## Finding the pressure that gives Sc2InN3 (P-3m1) a chosen maximum zone-centre phonon frequency without LO shift

This example asks at which pressure the maximum zone-centre phonon frequency without LO shift of Sc2InN3 (P-3m1) equals 606 cm⁻¹, to within 1 cm⁻¹. We answer it by calculations in VASP with PBE. Calculations are available only at the following settings: 0, 1.5, 3 and 4.5 GPa.

Our starting point is 0 GPa, which gives 601 cm⁻¹. Since the first run already sat at one end of the range of settings and its value was too low, the remaining candidates all lie on one side of it. Of these, 1.5 GPa comes next, and it gives 607 cm⁻¹. This lies close enough to the target, and we stop here.